Films that contain tin and the search for a wanted surface energy

The task is to find, among 12 films that contain tin, a crystal with a surface energy of 0.98 J/m² within 0.05 J/m². We use SevenNet-l3i5 in SevenNet 0.13.0 and treat the candidates one by one. The following table gives, for every candidate, the mean nearest-neighbour distance known from earlier calculations.

```
candidate,crystal structure,film,mean nearest-neighbour distance (Å)
PtSn4(110),Ccce,5.6 Å,2.74
AuSn4(110),Ccce,8.7 Å,2.85
Sr2TiSnO6(100),I4/m,8.5 Å,2.06
SnO2(001),rutile,9.7 Å,2.03
SnPbSe2(11-20),R-3m,8.7 Å,2.82
SnS2(110),Fd-3m,7.9 Å,2.54
TiFe2Sn(110),Heusler,4.2 Å,2.48
GeSn2N4(010),P2_1/m,8.3 Å,1.93
MgSnN2(11-20),R3m,5.1 Å,2.02
SrSnP(100),P4/nmm,6.5 Å,2.63
Mn2FeSn(100),Ama2,6.3 Å,2.46
GeSn2C(11-20),P3m1,5.9 Å,2.21
```

The choice of the next candidate follows a trend seen in earlier results for films that contain tin: a larger mean nearest-neighbour distance mostly comes with a lower surface energy. The first candidate is MgSnN2(11-20), and its surface energy comes out as 1.32 J/m². This result is too high, so we turn to a crystal with a larger mean nearest-neighbour distance: GeSn2C(11-20), whose mean nearest-neighbour distance is 2.21 Å. It gives 0.08 J/m². A straight line through the last two results puts the target at a mean nearest-neighbour distance of about 2.07 Å. Among the remaining candidates, Sr2TiSnO6(100) comes nearest (2.06 Å), and it gives 0.99 J/m². This crystal matches the target 0.98 J/m² and ends the search after three runs.